A hunt through crystals of two elements for a given Debye temperature

We look among 14 crystals of two elements for a Debye temperature of 172.14 K, within 10.00 K. The Debye temperature is computed for a single candidate at a time, using MACE-MPA-0 in MACE 0.3.16. Earlier calculations give the mean nearest-neighbour distance of each candidate. The table lists them.

```
candidate	structure	mean nearest-neighbour distance (Å)
CsBi2	cubic Laves	3.663
Ni2Au	Immm	2.542
EuTe	rock salt	3.263
Co4Pd	C2/m	2.462
Fe3Pt2	C2/m	2.617
SrH2	Pnma	2.479
MgTe	wurtzite	2.817
LuHg	CsCl type	3.158
Co4Ir	I4/mmm	2.502
CuIr	WC type	2.650
NiBi2	P31m	2.675
TaMo	Cmmm	2.747
PtAs2	C2/c	2.452
NaSn3	Cu3Au type	3.350
```

Earlier results for crystals of two elements show a pattern. Those with a larger mean nearest-neighbour distance mostly have a lower Debye temperature. This guides the choice of the next candidate. For EuTe, the first candidate, the Debye temperature is 193.40 K. Too high. NaSn3 has a larger mean nearest-neighbour distance, namely 3.350 Å, so it comes next. It gives 169.71 K. So the search has found its crystal. It took two runs.